Which of the 12 crystals that contain manganese has a Young's modulus of 65.44 GPa, within 7.00 GPa? To answer this, candidates were calculated one after another with MACE-MPA-0 in MACE.

The table below gives the volume per atom of every candidate as known from previous calculations.

\begin{tabular}{lrr}
\hline
candidate & structure & volume per atom (Å³) \\
\hline
TiMnN & I-4m2 & 11.4 \\
Mn8CN & Fm-3m & 10.6 \\
Mn2CdFe4Pb & R-3m & 14.5 \\
Mn2Si5 & P4/mmm & 13.6 \\
Mn3FeGe4 & R3 & 13.4 \\
MnZnTe2 & C2/m & 24.2 \\
Mn3Ga4 & Immm & 14.4 \\
YMn6Ge4Sn2 & P-6m2 & 16.0 \\
NbMnSi2 & P2\_1 & 14.4 \\
MnFe2Ni & P2/m & 11.4 \\
Mn2TeSe & P-4m2 & 29.6 \\
MnCoNiRu & Pmmm & 12.1 \\
\hline
\end{tabular}

Among crystals that contain manganese, earlier results show that a larger volume per atom generally goes with a lower Young's modulus. This trend guided the choice of candidates.

The first candidate, MnCoNiRu, gave a Young's modulus of 281.76 GPa. Since the value was too high, Mn2TeSe was calculated next, its volume per atom of 29.6 Å³ being larger. The result was 38.81 GPa. To raise the value, a candidate with a smaller volume per atom was selected. MnZnTe2, with 24.2 Å³, gave 61.56 GPa. This crystal thus satisfies the target of 65.44 GPa and concludes the search.